The search concerns 14 crystals that contain scandium, of which one with a band gap of 1.8 eV (within 0.1 eV) is wanted. Each band gap is calculated separately with r2SCAN in GPAW 26.7.0. The geometries were taken from an earlier relaxation with PBEsol.

Each candidate is listed below with its mean atomic mass, known in advance.

| candidate | mean atomic mass (u) |
|---|---|
| ScIn3N4 (Pm-3m) | 55.7 |
| Sc2ZnSi (P4/mmm) | 45.8 |
| ScPb2PS6 (Fm-3m) | 68.3 |
| ScVGaAs (Pmn2_1) | 60.1 |
| Sc2AlN3 (I-4m2) | 26.5 |
| ScAlO3 (I4/mcm) | 24.0 |
| ScNiSb (half-Heusler) | 75.1 |
| LuScO3 (P3m1) | 53.6 |
| ScIn2Cu3O6 (P-3m1) | 46.8 |
| ScGa2InN4 (P2/m) | 44.4 |
| ScNbO4 (Pc) | 33.6 |
| ScGaB2N4 (P-42m) | 24.0 |
| YScAlInN4 (Pmm2) | 41.5 |
| Sc3Au2Pt (P-3m1) | 120.6 |

For crystals that contain scandium, a higher mean atomic mass has mostly been found together with a smaller band gap. The next candidate is chosen on this basis. As the first candidate, ScGa2InN4 is calculated, and its band gap comes out as 1.3 eV. This is too low, so a crystal with a lower mean atomic mass is taken next: ScNbO4, with 33.6 u. It gives 3.1 eV. With a straight line through the last two results, the target is placed at a mean atomic mass of about 41.4 u. Of the candidates left, YScAlInN4 is nearest, at 41.5 u, and the result is 1.7 eV. The crystal sought is thus found after three runs.